A target volume per atom of 14.34 Å³, with a tolerance of 0.03 Å³, is set for VAl (WC type). The required biaxial strain in the (0001) plane is located by calculations with PBE in Quantum ESPRESSO. Only the settings -0.75, 0, +0.75 and +1.5 % are available for runs.

The first run, at 0 %, gives 14.50 Å³.

The value obtained so far is too high. Since stretching a crystal usually gives it more volume, -0.75 % was run next, and 14.33 Å³ was obtained. This lies within the tolerance of the target, and the search is stopped here.